### Dependence of the density of GaIn3AsP3 (R3m) on biaxial strain in the (0001) plane

For GaIn3AsP3 (R3m), the biaxial strain in the (0001) plane is sought at which the density equals 5.031 g/cm³, with a tolerance of 0.010 g/cm³. The values are obtained from calculations with PBEsol in VASP. Only the settings -2, -1, 0, +1 and +2 % are accessible to calculation.

At 0 %, the first run produces a value of 4.885 g/cm³. It is known that stretching a crystal usually lowers its density. As the value at this stage is too low, the search proceeds to -2 %, which gives 5.027 g/cm³. The target is thereby reached within the tolerance, and the search closes after two runs.